# Band gap across crystals of space group I4_1/amd: finding a suitable candidate

Using rev-vdW-DF2 in CP2K, we calculate the band gap of 8 crystals of space group I4_1/amd one by one until we find a value within 0.200 eV of 4.728 eV. The structures used here were first relaxed with PBEsol. The tabulated values were then calculated on those fixed structures. We already have the mean atomic mass for all candidates, as listed here.

```
candidate  mean atomic mass (u)
LaPO4                        39
W2N                         127
ScAlN2                       25
MoB                          53
YPO4                         31
LuPO4                        45
Ru2N                         72
ScPO4                        23
```

In earlier results for crystals of space group I4_1/amd, candidates with a higher mean atomic mass mostly showed a smaller band gap. That trend guides the selection here.

1. The first candidate is ScAlN2, and its band gap comes out at 0.952 eV.
2. That is below the target, so the next candidate should have a lower mean atomic mass: ScPO4, whose mean atomic mass is 23 u. It gives 4.608 eV.

This crystal falls within the tolerance of the target, so the search ends with it.